**Selecting a crystal with a set maximum zone-centre phonon frequency without LO shift from crystals of three elements**

The search covers 8 crystals of three elements and looks for a maximum zone-centre phonon frequency without LO shift of 368.19 cm⁻¹ within 20.00 cm⁻¹. Each candidate is calculated in turn with PBEsol in GPAW 26.7.0. From earlier calculations, the candidates have the following values of mean nearest-neighbour distance:

```
candidate              mean nearest-neighbour distance (Å)
TiNiSn (half-Heusler)                                2.540
Ag3AsO3 (R3c)                                        1.980
Zn2SeS (R-3m)                                        2.551
Cs2SnF6 (Fm-3m)                                      2.259
Si3GeC4 (P3m1)                                       1.901
Na3InF6 (Fm-3m)                                      2.255
CuAgPd2 (Heusler)                                    2.658
Al2CuPt (P-6m2)                                      2.577
```

Earlier results for crystals of three elements indicate that those with a larger mean nearest-neighbour distance mostly have a lower maximum zone-centre phonon frequency without LO shift, and the search uses this.

Starting with Na3InF6, the result is 546.97 cm⁻¹.

Next, with a larger mean nearest-neighbour distance: Zn2SeS (2.551 Å), giving 237.39 cm⁻¹.

Too low. A candidate with a smaller mean nearest-neighbour distance is next, Cs2SnF6 (2.259 Å), which gives 541.05 cm⁻¹.

This is too high, so the next candidate has a larger mean nearest-neighbour distance: TiNiSn, with 2.540 Å. It gives 257.50 cm⁻¹.

After four runs, the search stops with no crystal found. The results and the guiding rule place the required mean nearest-neighbour distance between 2.259 Å and 2.540 Å. None of the remaining candidates lies there, and the nearest value obtained is 257.50 cm⁻¹, for TiNiSn.